This search looked for the biaxial strain in the (001) plane at which AlGaInN3 (Cm) had a density of 5.77 g/cm³, within 0.01 g/cm³. All runs used PBEsol in VASP. Runs could be carried out only at -1.5, 0, +1.5 and +3 %.

The first run, at 0 %, gave 5.67 g/cm³.
Because stretching a crystal usually lowers its density, a value that was too low pointed towards -1.5 %. The run at -1.5 % gave 5.77 g/cm³.
That result was close enough to 5.77 g/cm³, so the search stopped after two runs.